Exercise: find the strain along [001] under uniaxial stress for which the minimum direct gap of BP (zinc blende) equals 3.069 eV to within 0.020 eV. We use GFN1-xTB, as implemented in tblite. The calculations are limited to the settings -2.4, -1.6, -0.8 and 0 %.

A first calculation at 0 % yields 3.184 eV.
The first setting lies at the end of the range. Its value is too high. So the search continues on the one side that is left, with -0.8 %. This gives 3.081 eV.
At -0.8 % we obtain 3.081 eV. This lies within the tolerance, so the answer is -0.8 %. The search used two runs.